### Target band gap of AlPO4 (P2_1): scan over biaxial strain in the (010) plane

This search looked for the biaxial strain in the (010) plane at which AlPO4 (P2_1) had a band gap of 5.44 eV, within 0.01 eV. All runs used PBE in VASP. Calculations were possible only at -3, -1.5, 0, +1.5 and +3 %, so the search was restricted to these settings.

We started at 0 %, which gave 5.48 eV. Because the value was too high and one run could not tell the direction, the next run was placed at −1.5 %. It gave 5.51 eV. A straight line through the last two runs reached the target at about +2.0 %. The nearest available setting was +1.5 %, which gave 5.44 eV. This was close enough to the target, and we stopped the search at that point.

Each run described above appears in the table that follows, in the order in which it was carried out.

| strain (%) | band gap (eV) |
|---|---|
| 0 | 5.48 |
| −1.5 | 5.51 |
| 1.5 | 5.44 |